# Which of the crystals of space group P2_1 has the wanted Debye temperature

We look among 9 crystals of space group P2_1 for one with a Debye temperature of 240 K, within 10 K. Each candidate is calculated separately with PET-OMat-S in UPET 0.3.1. The table below lists the mean nearest-neighbour distance for each candidate, taken from earlier calculations.

\begin{tabular}{lr}
\hline
candidate & mean nearest-neighbour distance (Å) \\
\hline
Al2CoNi & 2.402 \\
CrWO6 & 1.754 \\
Pd2Sb2PI & 2.607 \\
Pd2Sb2PBr & 2.566 \\
Fe2SiGe & 2.311 \\
Al4AgAu2Pt & 2.576 \\
HfMoO4 & 2.083 \\
Pd2Sb2PCl & 2.539 \\
Pt2BiP3 & 2.375 \\
\hline
\end{tabular}

Previous results for crystals of space group P2_1 indicate that the Debye temperature is mostly lower when the mean nearest-neighbour distance is larger. That helps us choose among the candidates. The first candidate is CrWO6, and its Debye temperature comes out as 440 K. That is too high, so the next candidate has a larger mean nearest-neighbour distance: Fe2SiGe, with 2.311 Å. It gives 551 K. The value for Fe2SiGe departs from the target, contrary to the guide. The mean nearest-neighbour distance is evidently not the only thing that matters, so we keep searching. Since the value lies above the target, we choose Pd2Sb2PI for its larger mean nearest-neighbour distance, 2.607 Å. Its result is 216 K. A linear estimate from the last two points suggests a mean nearest-neighbour distance near 2.586 Å. The closest remaining candidate is Al4AgAu2Pt, at 2.576 Å, which gives 247 K. The answer is Al4AgAu2Pt: its result, 247 K, meets the target. In total, four runs were needed.